### Setting the in-plane stress of K5CuSe3 (P-62m) through adjustment of the biaxial strain in the (0001) plane

The question addressed here is which biaxial strain in the (0001) plane gives K5CuSe3 (P-62m) an in-plane stress of 0.680 GPa, to within 0.080 GPa. Runs are carried out with PBEsol in VASP. The available runs are restricted to -1.5, -0.75, +0.75 and +1.5 %.

The first run, at −1.5 %, gives −0.855 GPa. It is known that more stretching needs more tensile stress. With the present value too low, the search therefore moves to −0.75 %, which returns −0.406 GPa. A straight line through the last two runs reaches the target at about +1.06 %. The nearest available setting is +0.75 %, which gives 0.363 GPa. Fitting a straight line to the last two results puts the target at roughly +1.37 %. The closest setting that can be used is +1.5 %, and it gives 0.688 GPa. This is within tolerance of the target, so the search ends here.

All runs discussed in this section are collected in the table below, in chronological order.

| strain (%) | in-plane stress (GPa) |
|---|---|
| −1.5 | −0.855 |
| −0.75 | −0.406 |
| 0.75 | 0.363 |
| 1.5 | 0.688 |